We want the strain along [0001] under uniaxial stress that brings the minimum direct gap of Zn3AlInO6 (R3m) to 1.25 eV. A deviation of up to 0.01 eV is accepted. The runs use PBEsol, in VASP 6.6.1. Runs are only possible at -1, 0, +1 and +2 %.

We start at +2 %. The result is 1.21 eV.

Starting at an extreme setting gave a value that was too low. Only one direction is now open. The next run uses +1 % and returns 1.25 eV. That lies within the tolerance. The search is complete after two runs.